# The minimum optical phonon frequency of crystals that contain aluminium: looking for a match

One at a time, 11 crystals that contain aluminium are examined with revPBE in SIESTA 5.4.2 to find a crystal whose minimum optical phonon frequency comes to 180.27 cm⁻¹, within 7.00 cm⁻¹.

The mean atomic mass is already known for each candidate and is listed in the following table.

| candidate | structure | mean atomic mass (u) |
|---|---|---|
| TiAlCoIr | Pmmm | 82 |
| Al2Cu | CdI2 type | 39 |
| ScAlAg2O4 | P-3m1 | 44 |
| GaAlSb2 | P3m1 | 85 |
| LiAl2Pd | Heusler | 42 |
| LiAl | Fd-3m | 17 |
| Al2NiRh | P4/mmm | 54 |
| LaAl4 | I4/mmm | 49 |
| AlMoN2 | P-3m1 | 38 |
| TiAlCoCu | Pmmm | 49 |
| ScAlGa2N4 | P-42m | 33 |

In crystals that contain aluminium, as earlier calculations show, a higher mean atomic mass mostly coincides with a lower minimum optical phonon frequency. The search takes this tendency as its guide. The first calculation, for AlMoN2, yields 217.21 cm⁻¹. Since the value is too high, the next candidate should have a higher mean atomic mass. LaAl4, with 49 u, gives 111.00 cm⁻¹. The target should lie near a mean atomic mass of 42 u, by a straight line through the last two results. LiAl2Pd has 42 u, the nearest value left. The calculation gives 178.63 cm⁻¹. The result identifies this crystal as the one sought, which concludes the search.